At what strain along [0001] under uniaxial stress does the band gap of InAlN2 (P3m1) come to 1.237 eV, within 0.020 eV? To find out, we ran PBEsol calculations in VASP 6.6.1 at several settings. Runs are only possible at the following settings: -4.5, -3, -1.5 and 0 %.

The search begins at -3 %, where the value is 1.146 eV. The value is too low, and one run cannot show which direction helps, so we add a run at 0 %, giving 0.932 eV. A linear estimate based on the last two runs suggests about -4.3 %, so the next run is at -4.5 %, which comes out at 1.234 eV. With that, the result sits within the tolerance of the target, and the search closes after three runs.